The task is to find, among 11 crystals that contain oxygen, one whose mean nearest-neighbour distance is 2.15 Å within 0.02 Å. The mean nearest-neighbour distance comes from PBE calculations in VASP, run for one candidate at a time. Here is the mean atomic mass for all candidates, which was known beforehand.

```
candidate    structure  mean atomic mass (u)
YScSi2O7            C2                  27.5
FeSO4             Cmcm                  25.3
Al2TeO6        P-42_1m                  30.8
ZnSn2O3           Immm                  58.5
Zr3O               R32                  72.4
RbLiSO            P3m1                  35.1
TiV2CrO8          C2/m                  27.5
MgMnO3          I4/mcm                  25.4
Li2VInO4          P2/m                  30.5
Ca2V2O5           Pbam                  29.1
SrLi2TaNbO7       I4mm                  40.6
```

The choice follows a trend seen in earlier results for crystals that contain oxygen: those with a higher mean atomic mass mostly have a larger mean nearest-neighbour distance as well.

I started with SrLi2TaNbO7 and got a mean nearest-neighbour distance of 2.05 Å. The last result lies below the target. Going to a higher mean atomic mass, the choice is ZnSn2O3 with 58.5 u, giving 2.16 Å. This is close enough to 2.15 Å, and the search ends here after two runs.